**A screen of crystals that contain mercury by mean nearest-neighbour distance**

To find which of 12 crystals that contain mercury reached a mean nearest-neighbour distance of 2.6712 Å, within 0.0100 Å, candidates were calculated singly with PET-OMat-S in UPET 0.3.1.

The known mean atomic mass of the candidates is shown in the following table.

| candidate | structure | mean atomic mass (u) |
|---|---|---|
| ZnCdHgSe3 | C222_1 | 103 |
| Hg6Mo | Fm-3m | 186 |
| Hg2Pb2Se3S | Pm | 136 |
| NaHgAs | P4/nmm | 100 |
| Hg2As3I | C2/c | 125 |
| Ag2HgSiTe4 | I-42m | 119 |
| Cd2HgSe2S | P3m1 | 103 |
| HgPb2Se3 | P-3m1 | 142 |
| Cd6HgTe7 | R3m | 126 |
| Hg2TeSe | R-3m | 152 |
| Fe3Ni4Hg | Pmmm | 75 |
| Cd4Hg2Se3S3 | P3m1 | 99 |

Among crystals that contain mercury, a higher mean atomic mass had mostly gone together with a larger mean nearest-neighbour distance in earlier results. The search made use of this. The first candidate was Cd6HgTe7, with a mean nearest-neighbour distance of 2.8703 Å. Too high, and the search moved to a lower mean atomic mass, choosing Cd4Hg2Se3S3 (99 u), which gave 2.6112 Å. The value was too low, pointing to a higher mean atomic mass. The next candidate, ZnCdHgSe3 with 103 u, gave 2.5995 Å. The result for ZnCdHgSe3 moved away from the target, against the rule of thumb, so the mean atomic mass was not all that counted. The search went on. With the result too low, the next pick was Ag2HgSiTe4, whose mean atomic mass was higher at 119 u. It gave 2.6710 Å. That was close enough to 2.6712 Å, so this crystal was the one the search had been looking for. It took four runs.